**Finding the share of S replaced by Te for a set volume per atom in LaS (rock salt)**

At which share of S replaced by Te does the volume per atom of LaS (rock salt) come to 32.79 Å³, within 0.40 Å³? Calculations with PBEsol in VASP answer this. Only the settings 0, 25, 50, 75 and 100 % are available for this search.

The search begins at 25 %, which yields 26.74 Å³. The result lies below the target. A second run at 75 % shows the direction and gives 30.80 Å³. The last two runs, joined by a straight line, point to about 100 %. The search takes 100 %, the nearest available, and obtains 32.60 Å³. This meets the target of 32.79 Å³ within the tolerance, so no further run follows.

The runs above are summarized in the next table, in the order in which they took place.

| share replaced (%) | volume per atom (Å³) |
|---|---|
| 25 | 26.74 |
| 75 | 30.80 |
| 100 | 32.60 |